To establish the pressure that gives TiCrP (P-62m) a lattice parameter c of 3.13 Å, within 0.01 Å, a series of r2SCAN calculations is run in GPAW. Calculations are available only at 0, 5, 10, 15 and 20 GPa.

The search begins at 5 GPa, where the result is 3.20 Å. The value obtained so far is too high. Since pressure usually shortens the lattice parameters, the next setting is 15 GPa, which gives 3.15 Å. A straight line through the two most recent results suggests the target near 19.0 GPa. The closest available setting is at 20 GPa, and there the value is 3.13 Å. With 3.13 Å at 20 GPa, the target is met. In total, three runs were needed.